In search of the right strain along [001] under uniaxial stress: the density of V2CuO6 (P-1)

For V2CuO6 (P-1), I searched for the strain along [001] under uniaxial stress that sets its density to 3.78 g/cm³, within 0.01 g/cm³, using PBEsol in the unnamed plane-wave code. Only the following settings could be computed: -2, -1, 0, +1 and +2 %.

At −2 %, the result is 3.87 g/cm³.

So far the value was too high. It is well established that stretching a crystal usually lowers its density, so the next setting to try was −1 %, and it gave 3.82 g/cm³.

Fitting a straight line to the last two runs points to about −0.2 %. The nearest setting, 0 %, gives 3.81 g/cm³.

The linear estimate from the last two runs is about +3.0 %. The nearest setting I can use is +2 %, which gives 3.75 g/cm³.

By a straight line through the last two points, the target should lie around +1.0 %. At +1 %, the nearest setting, the result is 3.78 g/cm³.

This falls within the tolerance, and I stopped there.